At which biaxial strain in the (0001) plane does the mean nearest-neighbour distance of GeTe (R3m) come to 2.8257 Å, within 0.0020 Å? This was determined from r2SCAN calculations in VASP 6.6.1. Calculations can be carried out at -0.75, 0, +0.75 and +1.5 % only.

The first run, at 0 %, gives 2.8156 Å. The value so far is too low. Since stretching a crystal usually moves its atoms apart, the next run uses +1.5 %, which gives 2.8377 Å. The linear estimate based on the last two points is about +0.69 %. Since +0.75 % is the nearest setting that can be used, it was run next and yields 2.8266 Å. With this, the tolerance is satisfied and the search was stopped.